This section reports on a search among 11 films with (010) faces that contain nickel for one with a work function of 4.32 eV, with a tolerance of 0.02 eV. Each candidate is calculated in turn with PBEsol in GPAW 26.7.0. For each candidate, the mean nearest-neighbour distance has been determined in earlier calculations. These values are as follows.

| candidate | crystal structure | film | mean nearest-neighbour distance (Å) |
|---|---|---|---|
| NiPtGe2(010) | P2_1/m | 7.2 Å | 2.3667 |
| NiCu5(010) | C2/m | 11.3 Å | 2.4705 |
| NiPdSi2(010) | P2_1/m | 10.2 Å | 2.2944 |
| NiIrSiGe(010) | Pmc2_1 | 17.8 Å | 2.3442 |
| NiSi(010) | Pmmn | 8.2 Å | 2.3066 |
| Fe3Ni(010) | Cmmm | 5.8 Å | 2.4130 |
| VNiTe4(010) | P2_1/m | 5.4 Å | 2.4691 |
| Ni2Pd2Si3Sn(010) | – | 11 Å, Sn at the surface | 2.3767 |
| NiGe(010) | Pnma | 6.9 Å | 2.3180 |
| TiAl6Ni(010) | C2/m | 3.9 Å | 2.4943 |
| TiNiGe(010) | Pnma | 7.4 Å | 2.3807 |

Earlier results for films with (010) faces that contain nickel show that those with a larger mean nearest-neighbour distance mostly have a smaller work function, and this guides the choice of candidates.

The search started from TiNiGe(010), for which the calculated work function is 4.49 eV.

Since the value exceeds the target, the next candidate was chosen with a larger mean nearest-neighbour distance. This is Fe3Ni(010), at 2.4130 Å, and the result was 4.92 eV.

The outcome for Fe3Ni(010) departs from the rule of thumb, as it moved away from the target. This shows that mean nearest-neighbour distance alone does not decide the matter. The search goes on. Because the result is too high, a candidate with a larger mean nearest-neighbour distance followed, namely TiAl6Ni(010) with 2.4943 Å. The calculated value is 4.33 eV.

This identifies the crystal sought, and no further candidates need to be examined.